Here 11 crystals of space group P-3m1 are searched for a Young's modulus of 23 GPa, within 2 GPa, with one candidate at a time calculated by rVV10 in the unnamed plane-wave code.

Listed below is the volume per atom of each candidate, taken from earlier calculations.

| candidate | volume per atom (Å³) |
|---|---|
| WTeSe | 23.9 |
| Sc2Ge2Te5 | 29.8 |
| WMoS4 | 18.6 |
| Ga2Fe2O5 | 11.4 |
| CdGe2I6 | 36.6 |
| TaNbS4 | 19.8 |
| ZrNb3S8 | 20.6 |
| WMoSe4 | 21.4 |
| In2Ge2Te5 | 30.8 |
| Co2CCl2 | 13.9 |
| TaWS4 | 19.3 |

The choice is guided by earlier results for crystals of space group P-3m1: in these, a larger volume per atom mostly comes with a lower Young's modulus.

To begin with, WMoSe4 is calculated and yields 80 GPa.

Too high a result calls for a larger volume per atom, and CdGe2I6, with 36.6 Å³, gives 24 GPa.

The crystal thus meets the target within the tolerance, and the search ended.